We search 13 tin-doped crystals that contain sulfur for a change in volume per atom of 0.55 %, allowing 0.09 %. One candidate at a time is calculated with PET-OMat-S+D3(BJ) in UPET 0.3.1.

From earlier calculations, the candidates have the following distances to the site's neighbours:

| candidate | crystal structure | defect | mean distance to neighbours (Å) |
|---|---|---|---|
| Al8Se5S3 | P3m1 | Sn-doped, cell of 48 atoms | 2.6348 |
| Al2CS | P3m1 | Sn-doped, cell of 36 atoms | 2.1007 |
| MgIn2S4 | I4_1/amd | Sn-doped, cell of 28 atoms | 2.6515 |
| Ga2In2Se3S | P3m1 | Sn-doped, cell of 32 atoms | 2.6539 |
| Ga4TeSeS2 | P3m1 | Sn-doped, cell of 32 atoms | 2.5715 |
| BiSbS2I2 | Pmc2_1 | Sn-doped, cell of 24 atoms | 2.7201 |
| SiS2 | Ibam | Sn-doped, cell of 48 atoms | 2.3954 |
| HfTiS4 | P-3m1 | Sn-doped, cell of 24 atoms | 2.5603 |
| AlPS4 | P-42c | Sn-doped, cell of 24 atoms | 2.5376 |
| GaInS2 | R3m | Sn-doped, cell of 28 atoms | 2.6083 |
| Ga3InSe3S | P3m1 | Sn-doped, +2% biaxial strain in the (0001) plane, cell of 32 atoms | 2.6378 |
| Sb2TeSeS | R3m | Sn-doped, cell of 35 atoms | 2.7704 |
| AgBiSCl2 | Cmcm | Sn-doped, cell of 30 atoms | 2.9864 |

Among tin-doped crystals that contain sulfur, a larger distance to the site's neighbours mostly goes with a smaller change in volume per atom, as earlier results show. The search uses this to pick candidates. First comes Sn-doped Ga4TeSeS2, whose change in volume per atom is 1.78 %. The result is too high. With a larger distance to the site's neighbours of 2.7704 Å, Sn-doped Sb2TeSeS is next and gives -0.75 %. A straight line through the last two results puts the target at a distance to the site's neighbours of about 2.6682 Å. Of the remaining candidates, Sn-doped Ga2In2Se3S comes nearest, at 2.6539 Å, and gives 1.38 %. Linear estimate for the distance to the site's neighbours: about 2.6993 Å. The nearest remaining candidate, Sn-doped BiSbS2I2 at 2.7201 Å, gives -0.44 %. The search ends without a match. From the results so far and the rule that guided the search, the wanted crystal should have a distance to the site's neighbours between 2.6539 Å and 2.7201 Å. None of the untried candidates falls in that range. The closest result is that of Sn-doped Ga2In2Se3S, with 1.38 %.